The aim of this numerical experiment is to find, among 12 crystals of four elements, one whose effective electron mass is 0.37 mₑ within 0.03 mₑ. The effective electron mass is calculated with LDA in VASP 6.6.1, one candidate at a time. The crystal structures were taken from an earlier relaxation with PBE. For each candidate, the minimum direct gap is already known from previous calculations, as the table shows.

```
candidate,minimum direct gap (eV)
Sr2ZrPbO6 (P4mm),1.04
Sc3AlGaN5 (R3m),1.44
KIn2AgS4 (I-4),0.84
KIn2AgTe4 (I-4),0.31
SrHfAl2O6 (R32),3.53
ScPb2SbO6 (Fm-3m),2.55
HfSi2GeO8 (I-4m2),1.23
ZrSiN2O (Cm),2.62
MgSc2PbO6 (P-6m2),0.92
HfSiN2O (Cm),2.92
HfSiGeO6 (P2),4.17
BaCaZr2O6 (Amm2),3.61
```

For crystals of four elements, earlier results indicate that a larger minimum direct gap mostly comes with a larger effective electron mass, so the next candidate is picked accordingly.

For Sr2ZrPbO6, with which the search opens, the result is 0.23 mₑ.

The result is below the target, so we continue with Sc3AlGaN5, a candidate with a larger minimum direct gap (1.44 eV), and obtain 0.39 mₑ.

Since the value falls inside the tolerance, the search ends here with this crystal as the one sought.